## Locating a chosen minimum direct gap among crystals of space group Imm2

The task is to find, among 13 crystals of space group Imm2, one whose minimum direct gap is 2.55 eV within 0.09 eV. Candidates are calculated one by one with PBE, using GPAW 26.7.0.

Values of the formation energy, known from earlier calculations, are available for all candidates and are gathered below.

```
candidate   formation energy (eV/atom)
Sc2AlIn2N5                     -0.7474
Li3SnC2                         0.4368
Al5P4N                         -0.6468
Sn5Se2S3                       -0.4140
Cd4HgTe5                       -0.4082
ScInTeS2                       -0.9388
CsTlBrF2                       -1.8840
Si3Ge                           0.0290
Mg3Se2S                        -1.3123
SrTiAl2O6                      -2.8301
Zr3Si3N8                       -0.9523
LaYAl2O6                       -3.2467
B3PN2                          -0.4832
```

Previous results for crystals of space group Imm2 indicate that a higher formation energy mostly comes with a smaller minimum direct gap. Candidates are chosen with this in mind. We begin with Zr3Si3N8, which gives 1.30 eV. Since the value falls short of the target, the search moves to CsTlBrF2, whose formation energy of -1.8840 eV/atom is lower. Its result is 2.55 eV. That matches the target of 2.55 eV within the tolerance, so this is the crystal that was looked for.